**Screening crystals that contain lead for a chosen formation energy**

The task: among 10 crystals that contain lead, find one with a formation energy of -1.72 eV/atom, give or take 0.10 eV/atom. Each candidate is calculated separately with LDA, using VASP. From earlier calculations we already know the volume per atom of every candidate:

| candidate | volume per atom (Å³) |
|---|---|
| Zr2SnPbO6 (Pmm2) | 14.0 |
| BaPbH4 (P-6m2) | 13.6 |
| MgGePb2N4 (I-4) | 14.8 |
| TiSnPb2O6 (P4mm) | 12.8 |
| GeSnPb4C2 (P3m1) | 24.3 |
| AlPb2BiO6 (P4/mmm) | 12.7 |
| Ge9Pb (Imm2) | 24.1 |
| SnPbO3 (Amm2) | 13.4 |
| Zn3Pb2Te4Se (Imm2) | 31.7 |
| OsPb (P2_13) | 18.5 |

Among crystals that contain lead, a larger volume per atom has mostly gone with a higher formation energy in earlier results, which tells us where to look. The first candidate is OsPb. Its formation energy comes out as 1.04 eV/atom. Since the result exceeds the target, the next candidate has a smaller volume per atom. This is TiSnPb2O6 (12.8 Å³), which gives -2.21 eV/atom. Using a linear estimate through the last two points, we aim for a volume per atom of about 13.7 Å³. That leads us to BaPbH4, with 13.6 Å³, and the result is -0.12 eV/atom. That's above the target. Next is SnPbO3, whose volume per atom is smaller at 13.4 Å³, and it gives -1.74 eV/atom. This crystal meets the target, and we have found it after four runs.